# A search of crystals with the half-Heusler structure for a given maximum zone-centre phonon frequency without LO shift

Which of 9 crystals with the half-Heusler structure has a maximum zone-centre phonon frequency without LO shift of 195.6 cm⁻¹, within 9.0 cm⁻¹? The maximum zone-centre phonon frequency without LO shift is calculated for one candidate at a time with PBEsol in VASP.

Before the search starts, the volume per atom of the candidates is already available from earlier calculations. The values are collected here.

```
candidate,volume per atom (Å³)
BaICl,39.516
BaIBr,41.715
LaNiSb,23.138
LiPtSi,15.194
BaIF,35.449
LuNiBi,20.945
MgAgSn,22.273
CoNiSi,12.338
YPdBi,24.246
```

Earlier results for crystals with the half-Heusler structure show that those with a larger volume per atom mostly have a lower maximum zone-centre phonon frequency without LO shift. This guides the choice of the next candidate. Candidate 1 is YPdBi, giving 162.9 cm⁻¹. The value is too low. We move to a smaller volume per atom and take MgAgSn (22.273 Å³), which gives 198.0 cm⁻¹. With this the search is complete. This crystal meets the target of 195.6 cm⁻¹ within the tolerance.